### Selection of crystals of two elements by band gap

The target is a band gap of 3.6 eV, with a tolerance of 0.2 eV. The candidates are 10 crystals of two elements. The band gap comes from r2SCAN+rVV10 calculations in VASP 6.6.1, one crystal at a time. PBEsol was used for the preceding structure relaxation. Each candidate is listed below with its mean atomic mass, which is already known.

| candidate | mean atomic mass (u) |
|---|---|
| Fe3Rh (Fm-3m) | 67.61 |
| ZrC (rock salt) | 51.62 |
| PtMo (Pmma) | 145.52 |
| ZnO (wurtzite) | 40.69 |
| AlCu (CsCl type) | 45.26 |
| CaF2 (fluorite) | 26.02 |
| NiSi (P2_13) | 43.39 |
| RuP2 (Pnnm) | 54.34 |
| ZrO2 (fluorite) | 41.07 |
| LiH (rock salt) | 3.97 |

Earlier results for crystals of two elements show that a higher mean atomic mass mostly goes with a smaller band gap. This guides the choice of candidates. The first candidate is NiSi. Its band gap comes out at 0.0 eV. The value falls short. Moving to a lower mean atomic mass, the next candidate is LiH (3.97 u). It gives 3.6 eV. The crystal meets the target. No further candidates are needed.